The target is a density of states near the Fermi level of 0.62 states/eV per atom for TaAl3 (I4/mmm), within 0.03 states/eV per atom. We calculate with PBEsol in GPAW 26.7.0 to locate the thickness of a film with (100) faces that gives it. The crystal structures stem from an earlier PBE relaxation. Runs are available at 3.9, 5.8, 7.7 and 9.7 Å and at no other setting.

At 7.7 Å, the first calculation yields 0.52 states/eV per atom. Since the value falls short of the target and one run gives no direction, we add a run at 3.9 Å. It returns 1.01 states/eV per atom.

Because 3.9 Å and 7.7 Å give values on either side of the target, we calculate at 5.8 Å, between them. It gives 0.61 states/eV per atom. With this the search reaches 0.62 states/eV per atom within the tolerance and stops.